Target: a volume per atom of 18.48 Å³ ± 0.20 Å³ for Ga2S3 (Cc). Setting varied: pressure. Method: PBEsol in the unnamed code. Runs are available only at -1, 0, 0.3, 0.7, 3, 5, 7.5 and 10 GPa.

At 0 GPa, the starting point, the result is 21.34 Å³. Because pressure lowers the volume per atom, a value that is too high calls for a move toward 0.7 GPa. That run gives 20.93 Å³.

A straight line through the last two runs reaches the target at about 4.88 GPa. The nearest available setting, 5 GPa, gives 19.19 Å³. From the last two runs, a straight line places the target at roughly 6.75 GPa, so the nearest available setting, 7.5 GPa, is run next and gives 18.50 Å³. The search is complete after four runs, since this value is within the tolerance.